Looking among 11 crystals that contain titanium for a formation energy of −1.33 eV/atom within 0.10 eV/atom. Formation energy is calculated for one candidate at a time, with SevenNet-0 in SevenNet.

Each candidate already has a calculated mean nearest-neighbour distance, listed below.

| candidate | mean nearest-neighbour distance (Å) |
|---|---|
| YTiCoNi (Pmc2_1) | 2.562 |
| Ti3Co2Mo (Fmm2) | 2.506 |
| Ba2TiRuO6 (P4/mmm) | 2.178 |
| Zr3TiO8 (R-3m) | 2.153 |
| TiNbPb2O6 (P4/mmm) | 2.162 |
| Hf3TiO8 (I-42m) | 1.986 |
| TiPd (CsCl type) | 2.755 |
| TiNbB4 (Immm) | 1.988 |
| Mg2TiSnO6 (R3) | 1.993 |
| TiGe3O8 (Pmmm) | 1.912 |
| ScTiCo4 (F-43m) | 2.519 |

Among crystals that contain titanium, a larger mean nearest-neighbour distance has mostly gone with a higher formation energy in earlier results. The choice follows this. First candidate: YTiCoNi, formation energy −0.24 eV/atom. The result is too high, so Ba2TiRuO6 follows, its mean nearest-neighbour distance smaller at 2.178 Å. Result −2.46 eV/atom. The result is too low, so Ti3Co2Mo follows, its mean nearest-neighbour distance larger at 2.506 Å. Result −0.39 eV/atom. The search ended without a match after three runs. From the results so far and the search rule, the wanted crystal should have a mean nearest-neighbour distance between 2.178 Å and 2.506 Å, but no untried candidate falls in that range. The closest result was that of Ti3Co2Mo, at −0.39 eV/atom.